This section finds the biaxial strain in the (010) plane that gives AgHgAsS3 (Cc) a volume per atom of 23.80 Å³. The tolerance is 0.04 Å³. SevenNet-0 calculations in SevenNet 0.13.0 are used. The choice of setting is limited to -1.6, -0.8, 0, +0.8 and +1.6 %.

The first run, at +1.6 %, gives 24.43 Å³. The last result is too high, and stretching a crystal usually gives it more volume. The next setting is +0.8 %. It yields 24.21 Å³.

A linear estimate from the last two runs puts the target near −0.69 %. We run at −0.8 %, the closest setting, and get 23.78 Å³. This value is within the tolerance of the target. The search took three runs in total.